# Selection from crystals that contain chlorine by effective electron mass

Which of 9 crystals that contain chlorine has an effective electron mass of 0.192 mₑ, within 0.020 mₑ? To answer this, the effective electron mass was calculated for one candidate at a time with LDA in FLEUR MaX-R8.1. For every crystal, the structure entering these calculations had first been relaxed with PBEsol. From earlier calculations, the band gap is already known for every candidate. These values are collected below.

```
candidate,structure,band gap (eV)
LaYBr3Cl3,P-6,3.333
Li4Cl3F,Pm-3m,5.558
Cs2SnPbBr3Cl3,Cmmm,0.705
CsCl,rock salt,4.589
K4Cl3F,Pm-3m,4.731
CaCl2,fluorite,4.511
Cs2SnPbCl6,P4/mmm,1.050
BaCl2,Pnma,4.752
Cs2Pb2BrCl5,Cmmm,1.826
```

Since, for crystals that contain chlorine, a larger band gap has mostly been found together with a larger effective electron mass, this trend served as a guide for the choice.

The first candidate is K4Cl3F, with a calculated effective electron mass of 0.457 mₑ. Too high. A crystal with a smaller band gap is chosen, LaYBr3Cl3 (3.333 eV), and gives 1.791 mₑ. This step, to LaYBr3Cl3, took the result away from the target despite the rule of thumb, and the band gap is therefore not all that matters. As the value is above the target, Cs2SnPbCl6 is chosen next for its smaller band gap of 1.050 eV, and it gives 0.200 mₑ. Because this result lies within the tolerance, this crystal is the one sought, identified after three runs.